# Screening point defects in crystals that contain beryllium for a crystal with a given substitution energy

Suppose we need a crystal with a substitution energy of 0.604 eV, within 0.050 eV, from a set of 8 point defects in crystals that contain beryllium. Calculations with PET-OMAD-S in UPET are done for one candidate after another.

The following table gives the change in volume per atom of the candidates, as found in earlier calculations.

| candidate | crystal structure | defect | change in volume (%) |
|---|---|---|---|
| HfTi3Be4Si4 | P2/m | Ta-doped, cell of 24 atoms | 0.279 |
| CaBe2Ge2 | P4/nmm | Ga-doped, cell of 30 atoms | 0.024 |
| BeTe | wurtzite | Bi-doped, cell of 36 atoms | 0.403 |
| Be3P2 | Ia-3 | Cu-doped, cell of 40 atoms | 0.408 |
| ZrBeB | P-6m2 | Sc-doped, cell of 24 atoms | −0.030 |
| BeAg2SiS4 | I-4 | B-doped, cell of 40 atoms | −2.170 |
| LiBe2GePb | P4/nmm | As-doped, cell of 30 atoms | 0.679 |
| LiBeCuIr | F-43m | Zn-doped, cell of 32 atoms | 0.634 |

Earlier results help here. Among point defects in crystals that contain beryllium, those whose change in volume per atom is larger mostly have a substitution energy that is lower, and this guides the choice.

1. For Ta-doped HfTi3Be4Si4, the first candidate, the result is 0.528 eV.
2. This is too low, so we turn to a crystal with a smaller change in volume per atom: Ga-doped CaBe2Ge2, with 0.024 %. It gives 0.625 eV.

This is the crystal that was sought, so the search ends here.